Here 14 films with (110) faces that contain oxygen are checked one at a time for a work function of 3.1 eV, to within 0.1 eV, using PBEsol in Quantum ESPRESSO.

For reference, the table below gives the mean nearest-neighbour distance of the candidates, taken from earlier calculations.

| candidate | crystal structure | film | mean nearest-neighbour distance (Å) |
|---|---|---|---|
| RuO2(110) | I4_1/amd | 4.0 Å | 1.89 |
| LaO(110) | rock salt | 3.6 Å | 2.24 |
| NbO(110) | Pm-3m | 6.9 Å | 1.98 |
| NaAgO(110) | half-Heusler | 7.9 Å | 2.20 |
| Nb4SbO5(110) | – | 10 Å, Sb at the surface | 2.04 |
| Ti3S2O4(110) | – | 8 Å, S at the surface | 1.95 |
| TaNb4O5(110) | – | 10 Å, Ta at the surface | 2.00 |
| NbVO4(110) | I4_1md | 7.0 Å | 1.88 |
| Ti3Se2O4(110) | – | 8 Å, Se at the surface | 1.99 |
| CdO(110) | – | 8 Å, Cd at the surface | 2.28 |
| TiTaO4(110) | I4_1md | 7.1 Å | 1.90 |
| Zr2CO(110) | P4/mmm | 6.9 Å | 2.24 |
| ZnCdO2(110) | P4/mmm | 4.5 Å | 2.14 |
| IrMoO5(110) | Amm2 | 4.1 Å | 1.82 |

The choice is guided by earlier results for films with (110) faces that contain oxygen. There, crystals with a larger mean nearest-neighbour distance mostly had a smaller work function.

We start with Ti3S2O4(110) and get 5.0 eV. The result is too high. We move to LaO(110), whose mean nearest-neighbour distance is larger at 2.24 Å, and get 3.2 eV. That matches 3.1 eV within the tolerance, so this is our crystal.